The biaxial strain in its plane at which the minimum direct gap of Bi2Te2Se (single layer) reaches 1.215 eV, within 0.010 eV, was determined by calculations with PBEsol in VASP. Runs can only be carried out at the following settings: -2, -1, 0, +1 and +2 %.

At −2 %, the first run gave 1.271 eV. Since the first run already used an extreme setting and its value came out too high, the search could only continue in one direction. The next run was made at −1 %, which gave 1.221 eV. The target of 1.215 eV is met within the tolerance, so no further runs were needed.